The task is to find the share of Zr replaced by Hf at which the band gap of ZrO2 (P4_2/nmc) reaches 4.261 eV, to within 0.030 eV. Calculations with PBE in VASP 6.6.1 are used to answer it. Calculations can only be run at the following settings: 0, 25, 50, 75 and 100 %.

The initial run was made at 75 % and gave 4.441 eV.

Too high, and the direction is not yet known, so a second point was taken at 50 %, giving 4.278 eV. This is within tolerance of the target, so the search ends after two runs.